**Ni2Ir2SiGe3 (Pm): mean nearest-neighbour distance as controlled by pressure**

The aim is to find the pressure at which Ni2Ir2SiGe3 (Pm) has a mean nearest-neighbour distance of 2.40 Å (tolerance 0.01 Å). Calculations were run with PET-OMat-S in UPET. The available settings are limited to 0, 4, 8, 12 and 16 GPa.

The search begins at 12 GPa, which yields 2.36 Å.

The value so far is too low. Since pressure usually brings the atoms closer together, the next run used 8 GPa, which gave 2.37 Å.

Drawing a straight line through the last two results puts the target near -4.0 GPa. At 0 GPa, the nearest setting available, the value is 2.40 Å.

As this is close enough to the target of 2.40 Å, no further runs were needed.